This study addressed the biaxial strain in the (001) plane required for a minimum direct gap of 3.65 eV in Si2GeSnO8 (P2/m), within 0.04 eV. The minimum direct gap was calculated with HSE06@PBE using GPAW. All calculations used structures previously relaxed with PBE. Only the settings -2.4, -1.2, 0, +1.2 and +2.4 % were available for the calculations.

The first run, at 0 %, gave 4.02 eV.

The value so far was too high, so a second calculation was performed at +2.4 % to determine the direction. This gave 3.66 eV.

The target of 3.65 eV was thus met within the tolerance, and no further runs were made.